**A search among crystals that contain tungsten for a chosen density**

Among 10 crystals that contain tungsten, I looked for one with a density of 4.728 g/cm³, within 0.500 g/cm³, calculating the density with r2SCAN in VASP 6.6.1 for one candidate at a time. The known values of mean atomic mass for the candidates are these:

| candidate | structure | mean atomic mass (u) |
|---|---|---|
| BeWO4 | F-43m | 43 |
| PtW3 | Cu3Au type | 187 |
| HfW | CsCl type | 181 |
| NbWSi4 | I4_1/amd | 65 |
| W2SiGeTe8 | Pmmm | 124 |
| FeW | Cmmm | 120 |
| VW | Fd-3m | 117 |
| NbWSiC | Pmm2 | 79 |
| AlW | Cmme | 105 |
| WB2 | R-3m | 68 |

In earlier results for crystals that contain tungsten, the mean atomic masses and densities mostly rise together, a higher mean atomic mass going with a higher density. I used this when choosing among the candidates. The search began with PtW3, which gave 20.051 g/cm³. Since this exceeds the target, I turned to a crystal with a lower mean atomic mass, namely NbWSi4 (65 u), and obtained 7.704 g/cm³. To bring the value down, the next crystal needed a lower mean atomic mass. I took BeWO4, with 43 u, and the result was 3.550 g/cm³. I regret that the search ended without finding a crystal that meets the requirement. By the rule that guided it and by the results obtained, the mean atomic mass of the wanted crystal should fall between 43 u and 65 u. No untried candidate lies in that interval. Of all the crystals computed, BeWO4 came closest, with 3.550 g/cm³.